**Selection of a crystal from crystals of space group Cm by its density**

Among 15 crystals of space group Cm, one with a density of 4.837 g/cm³ (within 0.070 g/cm³) is sought. Candidates are calculated one after the other with MACE-MPA-0 in MACE 0.3.16.

Already known for each candidate is the mean atomic mass, as listed here:

```
candidate    mean atomic mass (u)
SiGe4C5                     37.87
Sc3Al3Ga2N8                 29.21
Ge3Sn                       84.15
Si4GeC3                     27.63
InB5As6                     51.53
In4AsP3                     78.39
Si7Ge3SnC5                  37.08
Ga3In3Sb2N4                 71.10
Sn4TeSe2S5                  76.72
Al3InB2As6                  55.58
Si10GeC                     30.46
Be5CdO6                     21.12
MnIn2AgSeS3                 70.95
Si2GeSnC                    51.90
SiSn7                      107.38
```

Earlier results for crystals of space group Cm indicate that those with a higher mean atomic mass mostly have a higher density, and the choice was guided by this.

The first candidate is Ga3In3Sb2N4, for which a density of 6.322 g/cm³ is obtained. To bring the result down, Si4GeC3 was tried, having a lower mean atomic mass of 27.63 u. It gives 3.554 g/cm³. A linear estimate from the last two results places the target near a mean atomic mass of 47.78 u. The closest remaining candidate is InB5As6, at 51.53 u, which gives 5.424 g/cm³. Taking the last two results as a straight line, the target corresponds to a mean atomic mass of roughly 44.03 u. SiGe4C5 (37.87 u) is the nearest remaining candidate, and 5.205 g/cm³ is obtained for it. As the result is above the target, Sc3Al3Ga2N8 was chosen next for its lower mean atomic mass (29.21 u). This gives 4.846 g/cm³. The search therefore stops here, since this is the crystal that was sought.